## Worked solution: matching the Fermi velocity of ThAu (Cmcm) by choice of biaxial strain in the (001) plane

Problem: at which biaxial strain in the (001) plane does the Fermi velocity of ThAu (Cmcm) reach 3.34 ×10⁵ m/s, within 0.01 ×10⁵ m/s? I answer this with PBEsol calculations in VASP 6.6.1. I can only carry out calculations at 0, +0.5, +1 and +1.5 % and at no other setting.

Starting at 0 %, I get 3.29 ×10⁵ m/s. Starting from the extreme setting gave a value that is too low, so I move inward to +0.5 %. The result is 3.34 ×10⁵ m/s. I am now within the tolerance of the target and stop after two runs.